We wanted to find the pressure at which the mean nearest-neighbour distance of Ni3Pd (Fm-3m) came to 2.4770 Å, within 0.0010 Å, and answered this with r2SCAN calculations in the unnamed plane-wave code. The available settings were 0, 2.5, 5 and 7.5 GPa, and no calculations were made between or beyond them.

We began at 5 GPa and obtained 2.4673 Å. The result so far was too low. Since pressure usually brings the atoms closer together, the next run used 2.5 GPa, which gave 2.4768 Å. With the result inside the tolerance around the target of 2.4770 Å, the search finished after two runs.